Among 8 crystals of four elements, a crystal with a band gap of 1.8 eV within 0.1 eV is sought. The candidates are calculated one after another with vdW-DF-cx in Quantum ESPRESSO 7.5. The crystal structures had previously been relaxed with r2SCAN+D3(BJ). For all candidates the mean atomic mass is available beforehand, as given below.

| candidate | structure | mean atomic mass (u) |
|---|---|---|
| Al8Te4Se3S | P3m1 | 62.2 |
| Bi2BrClO2 | P4mm | 94.2 |
| AgCNO | Cmcm | 37.5 |
| GaBiSb2Te6 | R3m | 128.8 |
| Re2Mo2SeS7 | P3m1 | 72.3 |
| WMoSe3S | P2_1/m | 91.5 |
| InBiSb2Te6 | R3m | 133.3 |
| Al8Te2Se3S3 | Cm | 50.3 |

The choice of candidates was guided by earlier results for crystals of four elements, according to which those with a higher mean atomic mass mostly show a smaller band gap.

For WMoSe3S, the first crystal calculated, the band gap comes out as 0.9 eV. This result is too low, so a crystal with a lower mean atomic mass is taken next: Al8Te4Se3S, with a mean atomic mass of 62.2 u. It gives 0.9 eV. To raise the result, a crystal with a lower mean atomic mass is selected: AgCNO (37.5 u). Its calculation yields 1.8 eV. This crystal meets the target within the tolerance and is thus the one being looked for.